Here we search 13 crystals of space group Cc for a maximum zone-centre phonon frequency without LO shift of 303 cm⁻¹. The tolerance is 40 cm⁻¹. We calculate one candidate after the other with PBE in the unnamed plane-wave code. Here is the mean atomic mass of each candidate. These values are already known.

| candidate | mean atomic mass (u) |
|---|---|
| BiPO5 | 45.7 |
| BaSrIn2O5 | 59.4 |
| W2CO | 98.9 |
| Ga2S3 | 47.1 |
| SbPO5 | 33.2 |
| GaCuSiO4 | 32.2 |
| AsPO5 | 26.6 |
| BaPI | 98.4 |
| GaCuSeS | 61.1 |
| Li2VO3 | 18.8 |
| Si2PbN4 | 45.6 |
| Al2S3 | 30.0 |
| Cs3La3Si2Br4 | 99.3 |

Among crystals of space group Cc, a higher mean atomic mass mostly goes with a lower maximum zone-centre phonon frequency without LO shift, according to earlier results. That helps us pick the next candidate. Our first calculation is for BiPO5. It gives 1167 cm⁻¹. Too high. The next candidate should have a higher mean atomic mass. We choose Cs3La3Si2Br4, whose mean atomic mass is 99.3 u, and get 287 cm⁻¹. That is close enough to 303 cm⁻¹. This crystal is the one we wanted.